The goal is to find the strain along [11-20] under uniaxial stress at which the volume per atom for Ti3Nb3Al2C4 (P3m1) comes to 12.827 Å³, within 0.010 Å³. I ran PET-MAD-S 1.6 calculations in UPET at several settings. The calculations can only be done at -2, -1, 0, +1 and +2 %. Any answer has to come from that set.

First run: +2 %, giving 13.108 Å³.
The current value is too high, and stretching a crystal usually gives it more volume. That makes 0 % the sensible next step. It gave 12.974 Å³.
From the last two runs, a linear estimate gives about -2.2 %. The next run is at -2 %, the closest setting available, and it gives 12.831 Å³.
That's within the tolerance, so the search is done.